This search determines the strain along [111] under uniaxial stress that brings the band gap of BAs (zinc blende) to 1.73 eV, within 0.01 eV. Calculations use HSE06@PBE and are performed in GPAW. Structures used in these calculations had been relaxed with PBEsol. Runs are available only at the following settings: 0, +1.2, +2.4 and +3.6 %.

Run 1, at +1.2 %: 1.80 eV. This is above the target. One run does not show in which direction to move, so a second run is made at +2.4 %. It gives 1.75 eV. The last step went in the right direction but not far enough. The next run is at +3.6 %, further on, and gives 1.72 eV. This meets the target within the tolerance, which concludes the search.